Runs with PBEsol in VASP 6.6.1 are used to locate the thickness of a film with (110) faces at which the mean nearest-neighbour distance of AlP (zinc blende) equals 2.3429 Å, within 0.0002 Å. Available settings for the runs: 5.8, 9.7, 13.6 and 17.4 Å. No other values can be run.

The first calculation, at 17.4 Å, yields 2.3517 Å. The starting setting was the end of the available range, and its value was too high. The search can move in one direction only. Next: 9.7 Å, giving 2.3429 Å. The target was 2.3429 Å, and this result is within tolerance. Done.